# Tuning the maximum zone-centre vibration frequency of NbCu3S4 (P-43m) by share of S replaced by Se

The question is at what share of S replaced by Se the maximum zone-centre vibration frequency of NbCu3S4 (P-43m) reaches 416.6 cm⁻¹, to within 3.0 cm⁻¹. It is answered by calculations with PBEsol in VASP. Worth bearing in mind that runs are limited to 0, 25, 50, 75 and 100 %.

First run at 25 %: 427.7 cm⁻¹. As the value is too high and a single run gives no direction, the next run is at 75 %. It comes out at 414.6 cm⁻¹. 75 % gives 414.6 cm⁻¹, close enough to 416.6 cm⁻¹. Search closed after two runs. Exactly 416.6 cm⁻¹ would fall at about 67.4 %, interpolating between the runs.